The target was a density of 8.1 g/cm³ for Zn (hcp), within 0.1 g/cm³, reached by varying the share of Zn replaced by Ag. The calculations used r2SCAN in VASP 6.6.1. Runs were possible only at 12.5, 62.5, 75 and 100 %.

A first calculation at 75 % returned 9.8 g/cm³.
The value was above the target. With a single run the direction was unknown, so a second run followed at 62.5 %, giving 9.5 g/cm³.
From a straight line through the last two points, the target lay at about 4 %. A run at the nearest available setting, 12.5 %, returned 8.1 g/cm³.
The result fell inside the tolerance, so no further runs were made. The search took three runs.